## Adjustment of strain along [110] under uniaxial stress to set the band gap of ZrO2 (P4_2/nmc)

The band gap of ZrO2 (P4_2/nmc) was to be brought to 4.36 eV, within 0.01 eV, by choice of the strain along [110] under uniaxial stress. The runs used r2SCAN in Quantum ESPRESSO 7.5. The structures used here came from an earlier relaxation with PBEsol. No runs were possible between or beyond the listed settings, which were 0, +1, +2 and +3 %.

At 0 %, the first run gave 4.66 eV. After the first run at an extreme setting gave a value that was too high, the search was limited to settings on one side. The result for +2 % was 4.47 eV. A linear estimate from the last two runs put the target at about +3.2 %. The run was made at +3 %, the nearest available, and gave 4.36 eV. The result fell within the tolerance, and no further runs were needed.